The aim here is to find the biaxial strain in the (001) plane at which Sc3InN4 (Pmm2) has a mean nearest-neighbour distance of 2.1257 Å, within 0.0006 Å. The calculations use MACE-MPA-0+D3(BJ) in MACE 0.3.16. We only have calculations at 0, +1, +2 and +3 %, so those are the settings to choose from.

We start at 0 %, which gives 2.1282 Å.

An extreme setting was tried first. The value there is too high. Only one direction is left open. Setting +1 % is run next. It yields 2.1261 Å. This lands within the tolerance around the target of 2.1257 Å, so no further runs are needed.